Task: among 12 crystals of three elements, find one with a volume per atom of 25.48 Å³ (tolerance 0.70 Å³). Method: PET-MAD-S 1.6, in UPET, one candidate per run. The mean atomic mass of each candidate is already known:

```
candidate          mean atomic mass (u)
Sn2Sb2Te5 (Cm)                   124.33
Al2BAs3 (P3m1)                    48.26
Si3Pb3Sb8 (Pm)                   120.00
Al2SbP3 (P3m1)                    44.77
Si2GeC (P-4m2)                    35.20
K2Na3Cl5 (I4/mmm)                 32.44
Ta2GeSn (P-6m2)                  138.31
GaInN2 (Cm)                       53.14
Ge4Te3Se (C2/m)                   94.04
Ca2Si3C (R32)                     29.40
Al4Sb3As (P3m1)                   68.52
WSbO5 (Pnma)                      55.09
```

In earlier results for crystals of three elements, the volume per atom is mostly larger where the mean atomic mass is higher. This is used to select among the candidates.

1. For Al2BAs3, the first candidate, the volume per atom is 19.86 Å³.
2. Too low, so a crystal with a higher mean atomic mass is next: Ge4Te3Se, with mean atomic mass 94.04 u. It gives 25.57 Å³.

The result matches the target 25.48 Å³, so this is the crystal looked for. The search stops after two runs.